## Adjusting biaxial strain in the (001) plane to reach a target density in ScInN2 (C2/m)

The aim is to find the biaxial strain in the (001) plane at which the density of ScInN2 (C2/m) reaches 6.40 g/cm³, within 0.02 g/cm³, using PET-MAD-S 1.6+D3(BJ) calculations in UPET 0.3.1. The available settings are 0, +1, +2 and +3 %, and runs at settings in between are not possible.

A first run at 0 % comes out at 6.60 g/cm³.

Our value at this stage is too high, and stretching a crystal usually lowers its density. The next setting is therefore +2 %, with a result of 6.43 g/cm³.

Going further in the same direction, the run at +3 % gives 6.35 g/cm³.

At this point the search stops with no setting inside the tolerance. For the neighbours +2 % and +3 % the results enclose 6.40 g/cm³, and the nearer one is +2 %, with 6.43 g/cm³. Drawing a straight line between the two results gives about +2.4 % for the target.